Here the target is a band gap of 0.961 eV for Cu8SeSO2 (F-43m), within 0.020 eV, and the quantity we vary is the biaxial strain in the (001) plane. Calculations are done with PBEsol in GPAW. Keep in mind that calculations are available only at -3, -2, -1 and 0 %, so the answer has to be one of these settings.

Starting at 0 %, we find 1.187 eV. Result of the first run, at an extreme setting: too high. Settings on one side are therefore excluded, and −2 % is run next. It gives 0.969 eV. The result lies within the tolerance, and we are done.